Using SevenNet-l3i5 in SevenNet 0.13.0, we will calculate the Debye temperature of 11 crystals that contain zirconium one by one until we find one at 278.8 K, allowing a deviation of 7.0 K. Before starting, here is the mean atomic mass of each candidate, which is already known.

<table>
<tr><th>candidate</th><th>structure</th><th>mean atomic mass (u)</th></tr>
<tr><td>ZrSi4C5</td><td>I-4</td><td>26</td></tr>
<tr><td>Zr6NiGe2</td><td>P-62m</td><td>83</td></tr>
<tr><td>Ba2ZrHfO6</td><td>P4/mmm</td><td>64</td></tr>
<tr><td>KLaZr2O6</td><td>P4/mmm</td><td>46</td></tr>
<tr><td>NaLaZr2O6</td><td>P4/mmm</td><td>44</td></tr>
<tr><td>ZrNi4Pd</td><td>F-43m</td><td>72</td></tr>
<tr><td>ZrTaSiC</td><td>R3m</td><td>78</td></tr>
<tr><td>ZrNiP</td><td>P-62m</td><td>60</td></tr>
<tr><td>ZrTa3Si8</td><td>Amm2</td><td>72</td></tr>
<tr><td>ZrSiC2</td><td>R3m</td><td>36</td></tr>
<tr><td>Ce3ZrO8</td><td>Pm-3m</td><td>53</td></tr>
</table>

For crystals that contain zirconium, earlier results show a common pattern: when the mean atomic mass is higher, the Debye temperature is mostly lower. Let's use that to pick candidates. Starting with ZrNi4Pd, the calculation yields 388.4 K. That is too high, so next is a crystal with a higher mean atomic mass: Zr6NiGe2, at 83 u. It gives 283.6 K. This crystal matches the target, which ends the search after two runs.